The runs below search 13 crystals of two elements for one with a transverse speed of sound of 4.44 km/s, within 0.10 km/s. Candidates are taken in turn, and each is calculated with MACE-MPA-0 in MACE. Earlier calculations give the mean nearest-neighbour distance of each candidate, and these values are listed in the following table.

```
candidate   structure  mean nearest-neighbour distance (Å)
GaRu2        P6_3/mmc                                2.534
Si11Sn             Cm                                2.385
NbMo             P2/m                                2.752
In3O4           Fd-3m                                2.239
Si5Sn            P2/m                                2.411
Mg5Al3           Amm2                                3.005
SrI2         fluorite                                3.486
CoAg3      Cu3Au type                                2.857
CrC           WC type                                2.029
Fe2Ni5           C2/m                                2.490
GaP         NiAs type                                2.576
Zr6C5            C2/m                                2.269
LiHg        CsCl type                                2.885
```

Since earlier results for crystals of two elements show that those with a larger mean nearest-neighbour distance mostly have a lower transverse speed of sound, the mean nearest-neighbour distance served as a guide in choosing the next candidate. The first candidate is In3O4, which gives 2.26 km/s. The value falls short, so CrC is calculated next, as its mean nearest-neighbour distance of 2.029 Å is smaller. This gives 4.39 km/s. That result matches the target of 4.44 km/s, so this crystal is the one that was sought.